Co9S8 (Fm-3m): matching a target mean nearest-neighbour distance by varying the strain along [001] under uniaxial stress

We searched for the strain along [001] under uniaxial stress that gave Co9S8 (Fm-3m) a mean nearest-neighbour distance of 2.1039 Å, within 0.0007 Å. The calculations used PBEsol in VASP. We could run the calculations at -3, -2, -1 and 0 % and at no other settings.

A first run at 0 % came out at 2.1136 Å.

The current value was too high. The next step followed from the fact that stretching a crystal usually moves its atoms apart. We chose -2 %. It gave 2.1042 Å. This was within the tolerance. The search stopped.